Exercise: setting the volume per atom of PdPtSiGe (Pmc2_1) by changing the strain along [001] under uniaxial stress

We want to know at which strain along [001] under uniaxial stress the volume per atom of PdPtSiGe (Pmc2_1) comes to 15.361 Å³, allowing 0.006 Å³ either way. PBEsol calculations in VASP will tell us. You can only run the calculation at the following settings: -0.8, 0, +0.8 and +1.6 %.

The first run, at -0.8 %, gives 15.325 Å³.

So far the value is too low. Since stretching a crystal usually gives it more volume, the next run uses +0.8 %, which gives 15.398 Å³.

From a straight line through the last two points, the target should lie near -0.01 %. The closest setting we can use is 0 %, and there the result is 15.361 Å³.

That meets the target of 15.361 Å³ within the tolerance, and the search ends.